For YAl3O6 (R3), the volume per atom depends on the share of Al replaced by Sc. The search seeks a volume per atom of 11.04 Å³, within 0.10 Å³. The calculations use the unnamed code with LDA. Runs can be made at 0, 33.3, 66.7 and 100 % only.

The search starts at 100 %. This gives 11.76 Å³. A result that is too high at an extreme setting leaves settings on one side only. The search therefore continued with 33.3 %. This run gave 10.23 Å³.

By a linear estimate, the target lies at about 69 %. The run is made at 66.7 %, the nearest possible setting. It yields 11.07 Å³. The value is within the tolerance of the target, so the search stopped.